Here we search for the pressure that gives GaInO3 (I4/mcm) a density of 7.26 g/cm³, to within 0.02 g/cm³. The calculations are done with PBEsol, using VASP. We cannot choose any setting we like here. The only ones we can run are 0, 2.5, 5 and 7.5 GPa.

As a starting point we choose 0 GPa, and the calculation gives 7.14 g/cm³. The value so far is too low. We know that pressure raises the density, so the next setting should lie on the side this points to. We try 5 GPa, which gives 7.35 g/cm³. If we draw a straight line through the last two results, it meets the target at roughly 2.9 GPa. We take the closest available setting, 2.5 GPa, and get 7.25 g/cm³. This is close enough to the target of 7.26 g/cm³, so the search ends after three runs.